# A screen of crystals that contain aluminium by band gap

In this part we want to find which of 10 crystals that contain aluminium has a band gap of 1.910 eV, within 0.060 eV. The band gap is calculated for one candidate at a time with HSE06+D3(BJ) in VASP 6.6.1. For the crystal structures we relied on a previous relaxation done with PBE. Here is the mean atomic mass of each candidate, which is known before the search starts.

| candidate | structure | mean atomic mass (u) |
|---|---|---|
| Al2GaSb3 | P3m1 | 81.5 |
| Al3InSb2As2 | Cmm2 | 73.6 |
| AlIn5As6 | P3m1 | 87.6 |
| Al4AsP3 | R3m | 34.5 |
| AlInBi2 | P-4m2 | 139.9 |
| Al2Ga2P3N | Fmm2 | 37.5 |
| Al3InSb3As | R3m | 79.5 |
| Al3InSbAs3 | R3m | 67.8 |
| Al2Ga2P3N | C2 | 37.5 |
| AlIn2As2P | I-4m2 | 72.9 |

For crystals that contain aluminium, a higher mean atomic mass usually goes along with a smaller band gap, based on earlier results. This helped us choose the next candidate.

First we calculated Al3InSbAs3: 1.218 eV.

This is too low, so next we tried a crystal with a lower mean atomic mass: Al4AsP3, whose mean atomic mass is 34.5 u. It gives 2.041 eV.

This is higher than we want, so we went to Al2Ga2P3N (Fmm2), whose mean atomic mass of 37.5 u is higher. We get 1.911 eV.

So this is the crystal we were looking for.